### Finding the biaxial strain in the (010) plane that gives ZrTi3O8 (P2/m) a target density

The density of ZrTi3O8 (P2/m) should come to 4.666 g/cm³, within 0.009 g/cm³. I search over the biaxial strain in the (010) plane, with PBEsol in the unnamed plane-wave code. I have no settings other than -3, -2, -1 and 0 % to work with.

I begin with 0 % and get 4.603 g/cm³.

The value so far is too low. Since stretching a crystal usually lowers its density, I moved to −1 %, which gave 4.663 g/cm³. That is within the tolerance, so I stop here.